Calculations with PBE in GPAW are used to find, among 9 crystals that contain chlorine, a crystal with a band gap of 2.498 eV, within 0.200 eV. The candidates are treated one at a time. The following table lists the formation energy of the candidates, taken from earlier calculations.

<table>
<tr><th>candidate</th><th>formation energy (eV/atom)</th></tr>
<tr><td>Rb2PdCl4 (P4/mmm)</td><td>−1.4364</td></tr>
<tr><td>Cd2PCl (R-3m)</td><td>−0.3543</td></tr>
<tr><td>SrICl (half-Heusler)</td><td>−2.1003</td></tr>
<tr><td>CsRbCl8 (Pc)</td><td>−0.8953</td></tr>
<tr><td>LaTaP2Cl2 (R-3m)</td><td>−0.6958</td></tr>
<tr><td>Be2InN2Cl (P-6m2)</td><td>−0.2862</td></tr>
<tr><td>Cs3Ag2Cl5 (P4/mmm)</td><td>−1.1931</td></tr>
<tr><td>CsSnICl2 (P4/mmm)</td><td>−1.3420</td></tr>
<tr><td>CsLiBrCl (R3m)</td><td>−1.7199</td></tr>
</table>

Among crystals that contain chlorine, a higher formation energy has generally been found to accompany a smaller band gap in earlier results. The selection of candidates is guided accordingly.

For Be2InN2Cl, the first crystal considered, the band gap comes out as 0.822 eV. This value is too low, so a crystal with a lower formation energy is considered next: CsRbCl8, whose formation energy is −0.8953 eV/atom. It gives 2.474 eV. The deviation from the target lies within the tolerance. This crystal is accordingly the one sought, found after two runs.